The task: among 17 crystals of two elements, find one whose minimum optical phonon frequency is 297 cm⁻¹, within 10 cm⁻¹. We run PET-OMAD-S in UPET for one crystal at a time.

The table below lists the volume per atom for every candidate, taken from earlier calculations.

| candidate | volume per atom (Å³) |
|---|---|
| Mg4Sc (I4/m) | 22.6 |
| SnS2 (Fd-3m) | 22.9 |
| ZrNi (Cmcm) | 16.1 |
| Ru3Si2 (P-3m1) | 13.7 |
| Ge7C (P3m1) | 19.9 |
| Be2Si (antifluorite) | 12.1 |
| CaPd5 (P6/mmm) | 17.5 |
| SiGe5 (Imm2) | 22.2 |
| HfSe (WC type) | 18.8 |
| Ag3Pt (P6_3/mmc) | 16.1 |
| In2Au (CdI2 type) | 22.5 |
| Zr2Cu (I4/mmm) | 18.7 |
| VSi2 (I4/mmm) | 12.5 |
| PdSi (Pnma) | 14.5 |
| V3Ag (Cu3Au type) | 13.9 |
| IrW (Pmma) | 14.7 |
| Si7Ge5 (P3m1) | 21.0 |

Among crystals of two elements, a larger volume per atom mostly goes with a lower minimum optical phonon frequency, according to earlier results. That helps us pick the next candidate.

The first candidate is In2Au. Its minimum optical phonon frequency comes out as 69 cm⁻¹.

That is too low. So next we pick a crystal with a smaller volume per atom: VSi2, at 12.5 Å³. It gives 302 cm⁻¹.

It meets the target within the tolerance. We have found our crystal.